**On the dependence of the mean nearest-neighbour distance of AlGaIn2S6 (P1) on biaxial strain in the (100) plane**

The aim is to find, by calculation with SevenNet-l3i5 in SevenNet, the biaxial strain in the (100) plane for which the mean nearest-neighbour distance of AlGaIn2S6 (P1) equals 2.291 Å within 0.001 Å. Calculations are available at -1.5, 0, +1.5 and +3 % and at no other settings.

The search opens with a run at +1.5 %, which gives 2.299 Å. The value so far is too high. Since stretching a crystal usually moves its atoms apart, the next setting is -1.5 %, which gives 2.292 Å. The target of 2.291 Å is thereby met within the tolerance, after two runs in all.